We want to find the biaxial strain in the (0001) plane at which Al2PN (P3m1) has an in-plane stress of -5.3 GPa, allowing 0.5 GPa either way. Each run is a calculation with PBE in SIESTA. Runs are available at -2.4, -1.2, +1.2 and +2.4 % and at no other settings.

We start at +1.2 % and get 2.5 GPa.
A value that is too high can be corrected with some basic physics: more stretching needs more tensile stress. So we move to -2.4 %. This gives -5.4 GPa.
That result is close enough to -5.3 GPa, and we can stop.
An interpolation between the runs puts the exact target of -5.3 GPa at about -2.35 %.